## Search of crystals of space group I-42d for a target density

This memo records a search among 13 crystals of space group I-42d for a density of 3.824 g/cm³ within 0.100 g/cm³, calculating one candidate at a time with HSE06 in the unnamed plane-wave code.

The candidates and their known mean atomic mass values are as follows.

```
candidate  mean atomic mass (u)
In2GeTe                  107.47
AgAsN2                    52.70
InCuSe2                   84.08
InCuTe2                  108.39
AlAgS2                    49.74
ZnGeAs2                   71.96
GaCuTe2                   97.12
AlCuTe2                   86.43
TlCuTe2                  130.78
MgSiSb2                   73.98
NaInS2                    50.48
Ga2GeS                    61.03
MgZnTe2                   86.22
```

Among crystals of space group I-42d, mean atomic mass and density mostly rise together in earlier results: a higher mean atomic mass goes with a higher density. The search uses this.

Candidate 1: InCuTe2. Result: 5.885 g/cm³. To bring the value down, a crystal with a lower mean atomic mass is taken: Ga2GeS, at 61.03 u. Its result is 4.542 g/cm³. The last value is too high. Moving to a lower mean atomic mass, the next candidate is AlAgS2, with 49.74 u. It gives 3.860 g/cm³. This crystal satisfies the requirement, so no further candidates are checked. Total: three runs.